Selection among crystals with the zinc-blende structure by band gap

Among 10 crystals with the zinc-blende structure we look for a crystal whose band gap is 5.4 eV to within 0.1 eV. Each candidate is calculated separately with HSE06, using VASP. Structural relaxation preceded the calculations and was done with LDA.

For all candidates the mean atomic mass is known in advance:

| candidate | mean atomic mass (u) |
|---|---|
| AlP | 29.0 |
| SiGe | 50.4 |
| AlAs | 51.0 |
| ZnSe | 72.2 |
| GaBi | 139.4 |
| MgO | 20.2 |
| BP | 20.9 |
| HgSe | 139.8 |
| CdO | 64.2 |
| HgS | 116.3 |

For crystals with the zinc-blende structure, earlier results suggest that a higher mean atomic mass usually comes with a smaller band gap, so the choice follows that trend. The first candidate is AlP. Its band gap comes out as 2.3 eV. The last value is too low. Choosing a lower mean atomic mass leads to MgO, with a mean atomic mass of 20.2 u, which gives 5.4 eV. With a result this close to 5.4 eV, this crystal is the one looked for, and the search is complete.